## Search among films with (10-10) faces for a target surface energy

Which of 15 films with (10-10) faces reaches a surface energy of 2.1 J/m²? A deviation of up to 0.1 J/m² is accepted. The candidates are calculated one after the other, using PET-OMAD-S in UPET.

Earlier calculations give the mean nearest-neighbour distance for every candidate. The table lists them.

```
candidate	crystal structure	film	mean nearest-neighbour distance (Å)
AuPdSn2(10-10)	P-3m1	11.0 Å	2.708
TiWC2(10-10)	R-3m	5.3 Å	1.995
CuAu5Sn6(10-10)	P-3m1	11.2 Å	2.725
ScCuSi(10-10)	P-62m	21.9 Å	2.535
Na2AgSn(10-10)	P6_3/mmc	4.2 Å	2.926
CuPtSn2(10-10)	P-3m1	14.2 Å	2.625
NbN(10-10)	NiAs type	10.3 Å	2.156
ScAl3In2N6(10-10)	P31m	9.8 Å	1.915
GaAs(10-10)	wurtzite	6.9 Å	2.407
GaSb(10-10)	wurtzite	3.8 Å	2.609
LiSbTe2(10-10)	P-3m1	7.4 Å	2.845
TaCo2(10-10)	P6_3/mmc	12.2 Å	2.429
ZrHf(10-10)	R-3m	5.4 Å	2.946
Ru(10-10)	hcp	11.6 Å	2.606
MgSc2N(10-10)	P6_3/mmc	11.1 Å	2.390
```

The choice of candidates relies on earlier results for films with (10-10) faces. There, the surface energy mostly falls as the mean nearest-neighbour distance rises. Those with a larger mean nearest-neighbour distance mostly have a lower surface energy.

The first calculation is for AuPdSn2(10-10). The result is 0.8 J/m².

The value lies below the target. So the next candidate should have a smaller mean nearest-neighbour distance. MgSc2N(10-10) is chosen, at 2.390 Å. Its result is 1.3 J/m².

The last result is too low. A crystal with a smaller mean nearest-neighbour distance is next. This is NbN(10-10), with a mean nearest-neighbour distance of 2.156 Å. It gives 1.9 J/m².

Linear estimate: mean nearest-neighbour distance of about 2.078 Å. Nearest remaining candidate: TiWC2(10-10), at 1.995 Å. Result: 3.5 J/m².

After four runs, the search is closed without a result. By the guiding rule and the values obtained, the wanted crystal should have a mean nearest-neighbour distance between 1.995 Å and 2.156 Å. No remaining candidate has a mean nearest-neighbour distance in that range. The nearest value came from NbN(10-10), at 1.9 J/m².